For ScAl3O6 (P-3m1), which biaxial strain in the (0001) plane gives a band gap of 7.003 eV, to within 0.010 eV? Calculations with GLLB-SC, run in GPAW, will tell us. Structural relaxation was done beforehand, with PBEsol. Calculations are possible at -3, -2, -1 and 0 %, but not at any setting in between.

The first calculation is made at 0 % and gives 7.178 eV. At the extreme setting the value is too high. With no setting further out to try, the search has to continue on the opposite side, and −2 % is the next candidate. Its result is 7.002 eV. This result is close enough to the target, so no further runs are needed. An interpolation between the runs suggests that the value would be exactly 7.003 eV at roughly −1.99 %.